## Adjusting pressure to reach a target mean nearest-neighbour distance for Cd4SeS3 (P3m1)

Which pressure gives Cd4SeS3 (P3m1) a mean nearest-neighbour distance of 2.4801 Å, within 0.0050 Å? Each run is a Stillinger-Weber calculation in LAMMPS. Only the settings 0, 2, 4 and 8 GPa are open for runs.

At 8 GPa the calculation gives 2.4399 Å.

Current value: too low. It is known that pressure usually brings the atoms closer together. This points to 4 GPa as the next setting, and it gives 2.4833 Å.

This meets the target within the tolerance, and no further runs are needed.

An interpolation between runs gives about 4.29 GPa for exactly 2.4801 Å.